### Solving for biaxial strain in the (001) plane: the density of GeSn3O8 (I-42m)

The task: find the biaxial strain in the (001) plane at which GeSn3O8 (I-42m) has a density of 7.02 g/cm³, to within 0.02 g/cm³. We compute with rigid-ion Morse in LAMMPS 22 Jul 2025. Runs are possible at -2.4, -1.2, 0, +1.2 and +2.4 %, and at no other setting.

We begin with 0 %. The result is 6.86 g/cm³. The current result is too low. We use the fact that stretching a crystal usually lowers its density and choose -1.2 % as the next setting. This run gives 6.96 g/cm³. The last two runs, joined by a straight line, reach the target near -1.9 %. The run at -2.4 %, the nearest setting, returns 7.06 g/cm³. We find no setting that satisfies the tolerance. The target 7.02 g/cm³ falls between the results of the adjacent settings -2.4 % and -1.2 %. The nearer one is -2.4 %, at 7.06 g/cm³, and a straight line through both results crosses the target at about -1.9 %.